Finding the biaxial strain in the (0001) plane that gives LiZr4N4Cl4 (R-3m) the strain normal to the plane we want

We now use VASP and PBE+D3(BJ) to find out at what biaxial strain in the (0001) plane the strain normal to the plane of LiZr4N4Cl4 (R-3m) comes to 1.068 %, allowing a tolerance of 0.100 %. Only the following settings are available for the runs: -1.5, -0.75, +0.75 and +1.5 %.

The first run, at -0.75 %, gives 0.517 %.

At the moment the value is too low. It helps to recall that a crystal that is stretched in a plane usually gets thinner across it. Following this, we choose -1.5 %, and the result is 1.047 %. This is near enough to 1.068 %, so we stop after two runs.